Calculations with PET-OMat-S in UPET are used to find the pressure at which Si5Ge (Imm2) has a maximum zone-centre phonon frequency without LO shift of 509 cm⁻¹, within 2 cm⁻¹. Runs are restricted to 0, 2, 4, 6 and 8 GPa.

The search is started at 0 GPa, where 496 cm⁻¹ is obtained.

The first run was made at one end of the available settings, and its value was too low. Only settings on one side remain, so 4 GPa was run next. It gave 519 cm⁻¹.

A straight line through the last two runs reaches the target at about 2.3 GPa. The nearest available setting, 2 GPa, gives 508 cm⁻¹.

With this, 509 cm⁻¹ is reached within the tolerance, and no further setting is tried.